Out of 11 crystals that contain tellurium, we want one whose maximum zone-centre phonon frequency without LO shift comes to 854 cm⁻¹, with a tolerance of 10 cm⁻¹. The maximum zone-centre phonon frequency without LO shift is computed with PET-OMat-S in UPET, one candidate after another.

Each candidate comes with a known mean atomic mass, listed below.

| candidate | structure | mean atomic mass (u) |
|---|---|---|
| CuSbTe2 | R-3m | 110.1 |
| LiYTe2 | R3m | 87.8 |
| Cd4TeSe3 | P-43m | 101.8 |
| MgAg2SiTe4 | I-4 | 97.3 |
| Mg7PbTe2Se6 | Amm2 | 69.1 |
| ScInTeS2 | Imm2 | 70.3 |
| MoTe2O9 | Cmmm | 41.3 |
| Cu2GeTeS2 | Imm2 | 65.2 |
| Hg3SnTe2S2 | P4/mmm | 130.0 |
| Al4TeSeS2 | Pm | 47.3 |
| Zn2TeS | P6_3mc | 72.6 |

Among crystals that contain tellurium, a higher mean atomic mass mostly goes with a lower maximum zone-centre phonon frequency without LO shift, according to earlier results. That helps us decide which candidate to try.

1. The search begins with Cd4TeSe3. Its maximum zone-centre phonon frequency without LO shift is 163 cm⁻¹.
2. We are below the target. The next crystal, MoTe2O9, has a lower mean atomic mass (41.3 u) and gives 849 cm⁻¹.

MoTe2O9 meets the target with 849 cm⁻¹, after two runs.